I looked for a crystal among 8 crystals of space group R-3m with a density of 6.2 g/cm³ within 0.2 g/cm³, calculating one candidate at a time with LDA in the unnamed code.

For every candidate, the mean atomic mass is known in advance:

| candidate | mean atomic mass (u) |
|---|---|
| Ti8C5 | 34.08 |
| SnO2 | 50.24 |
| Bi4Se3 | 153.26 |
| InP3 | 51.94 |
| Bi2Se3 | 130.97 |
| NaHF2 | 15.50 |
| CdAg | 110.14 |
| As | 74.92 |

Earlier results for crystals of space group R-3m point to a rule that holds for most of them: a higher mean atomic mass goes with a higher density. The candidates were picked on that basis.

First candidate: CdAg, giving 10.5 g/cm³.

Too high. I moved to a lower mean atomic mass with Ti8C5 (34.08 u), which gives 4.8 g/cm³.

The last two results give a linear estimate of about 52.76 u for the mean atomic mass. Among the remaining candidates, InP3 is nearest at 51.94 u. It gives 4.5 g/cm³.

Against the rule of thumb, InP3 moved the value away from the target. The mean atomic mass evidently does not decide alone. I continued from there. Since the value is too low, the next choice is As, whose mean atomic mass is higher at 74.92 u. The result is 6.1 g/cm³.

This is the crystal in question. The search is finished after four runs.